Screening crystals that contain sulfur for a wanted maximum zone-centre phonon frequency without LO shift

Out of 10 crystals that contain sulfur, which one has a maximum zone-centre phonon frequency without LO shift of 372.72 cm⁻¹, to within 5.00 cm⁻¹? I calculated the candidates one by one with PET-MAD-S 1.6 in UPET.

The table below lists the volume per atom of each candidate, as known from earlier calculations.

| candidate | volume per atom (Å³) |
|---|---|
| MgCu7Se2S6 (P3m1) | 18.523 |
| Pt6Te5S (Cm) | 22.776 |
| CdCu3S4 (P3m1) | 18.982 |
| ZrWS4 (Pc) | 19.113 |
| GeSnTeS (Cm) | 27.715 |
| Cd3TeS2 (P-3m1) | 22.611 |
| Ag3SCl (R3) | 21.899 |
| ZnCd3SeS3 (Pm) | 24.637 |
| Ge2SeS (P4/nmm) | 22.442 |
| Ca4NbAsS8 (C2/m) | 23.402 |

For crystals that contain sulfur, earlier results show that those with a larger volume per atom mostly have a lower maximum zone-centre phonon frequency without LO shift. That helps decide which candidate to try next.

The first candidate, ZnCd3SeS3, gives 303.51 cm⁻¹. This is too low. Going to a smaller volume per atom leads to Ag3SCl, at 21.899 Å³, which gives 281.42 cm⁻¹. Against the trend, Ag3SCl ends up further from the target. That means the volume per atom does not account for everything. Since the result is too low, I moved to a crystal with a smaller volume per atom, namely MgCu7Se2S6 (18.523 Å³), which gives 375.47 cm⁻¹. With 375.47 cm⁻¹, MgCu7Se2S6 is within tolerance, and the search stops after three runs.